To find a crystal among 10 films that contain titanium whose work function equals 4.533 eV within 0.060 eV, we calculated the work function candidate by candidate using PBEsol in VASP 6.6.1.

The candidates and their mean nearest-neighbour distance, taken from earlier calculations, are summarised in the following table.

| candidate | crystal structure | film | mean nearest-neighbour distance (Å) |
|---|---|---|---|
| Ti2Pt2SiGe(11-20) | R3m | 4.2 Å | 2.43 |
| TiC(001) | rock salt | 17.2 Å | 2.12 |
| TiNi2W(110) | P4/mmm | 3.7 Å | 2.40 |
| TiRu2(001) | I4_1/amd | 11.7 Å | 2.62 |
| ZrTi5N6(100) | C2/m | 19.2 Å | 2.08 |
| HfTi2N3(010) | C2/c | 13.8 Å | 2.09 |
| TiWN(11-20) | P3m1 | 7.5 Å | 2.02 |
| TiSi2(100) | Fddd | 3.6 Å | 2.45 |
| TiTaCoRu(110) | P4mm | 8.6 Å | 2.53 |
| Ti2AlCu(110) | Pmmm | 4.6 Å | 2.56 |

Earlier results for films that contain titanium link a larger mean nearest-neighbour distance to a larger work function in most cases, and this tendency served as a guide in choosing among them. The first candidate, TiSi2(100), gives a work function of 3.951 eV. The value falls short of the target, and we therefore selected Ti2AlCu(110), whose mean nearest-neighbour distance of 2.56 Å is larger. Its calculation gives 4.612 eV. Going by a linear estimate through the last two results, the target lies at a mean nearest-neighbour distance near 2.55 Å. Among the remaining crystals, TiTaCoRu(110) is closest with 2.53 Å, and it gives 4.524 eV. The crystal thus meets the target of 4.533 eV within the tolerance and is the one the search was aimed at.